**Adjusting the biaxial strain in the (001) plane to set the minimum direct gap of GaPN2O (Cm)**

Let us ask at what biaxial strain in the (001) plane the minimum direct gap of GaPN2O (Cm) equals 4.46 eV, allowing a tolerance of 0.08 eV. The answer comes from calculations with PBEsol, made in SIESTA 5.4.2. Calculations are available only at the following settings: -3, -1.5, 0, +1.5 and +3 %.

The first run, at -1.5 %, gives 4.23 eV. Since the value is too low and a single run gives no direction, a further run follows at +1.5 %. It gives 3.18 eV. The result moved away from the target, so the next run lies on the opposite side, at -3 %. It gives 4.42 eV. The target of 4.46 eV is thus met within the tolerance, and the search ends.

The table below lists every run described above, in the order in which it was made.

| strain (%) | minimum direct gap (eV) |
|---|---|
| -1.5 | 4.23 |
| 1.5 | 3.18 |
| -3 | 4.42 |